Which of 11 crystals of space group P4/nmm that contain palladium has a maximum zone-centre phonon frequency without LO shift of 187.8 cm⁻¹, within 6.0 cm⁻¹? The maximum zone-centre phonon frequency without LO shift is calculated for one candidate at a time with PET-OMat-S in UPET 0.3.1.

Earlier calculations give the mean nearest-neighbour distance of each candidate, as listed below.

| candidate | mean nearest-neighbour distance (Å) |
|---|---|
| Ag2AuPdSn2 | 2.802 |
| CoPdGe | 2.397 |
| NiPd | 2.526 |
| PdRuGe | 2.467 |
| EuPd2Ge2 | 2.681 |
| PdSi | 2.477 |
| SrPdPtAs2 | 2.714 |
| Ni2AuPdSn2 | 2.691 |
| NiPd2IrGe2 | 2.441 |
| SrGa2CdPd | 2.770 |
| ScPdC2 | 1.784 |

For crystals of space group P4/nmm that contain palladium, earlier results suggest that the maximum zone-centre phonon frequency without LO shift is mostly lower where the mean nearest-neighbour distance is larger. The choice of candidates follows this trend.

The calculation for Ni2AuPdSn2, the first candidate, gives 210.5 cm⁻¹. Since the value is too high, the search turns to a larger mean nearest-neighbour distance, choosing SrPdPtAs2 (2.714 Å). It gives 200.6 cm⁻¹. That is too high, so a crystal with a larger mean nearest-neighbour distance comes next: SrGa2CdPd, whose mean nearest-neighbour distance is 2.770 Å. It gives 188.5 cm⁻¹. That matches the target of 187.8 cm⁻¹, and the search stops with this crystal.